For KI (rock salt), we look for the share of K replaced by Li that brings the mean nearest-neighbour distance to 3.4989 Å, allowing a tolerance of 0.0300 Å. Each run is a calculation with PBE+D3(BJ) in CP2K. It is worth stating the constraint explicitly: the only settings available for runs are 0, 25, 50, 75 and 100 %.

We begin at 50 % and obtain 3.2896 Å. We are too low, but one run does not show which direction raises the value. A second run at 75 % gives 3.1463 Å. The straight line through the two most recent results crosses the target close to 13 %. So we run at 25 %, the nearest setting, and get 3.4082 Å. A straight line through the last two runs reaches the target at about 8 %. The nearest available setting is 0 %, and it gives 3.5048 Å. This is within the tolerance, and the search is complete after four runs.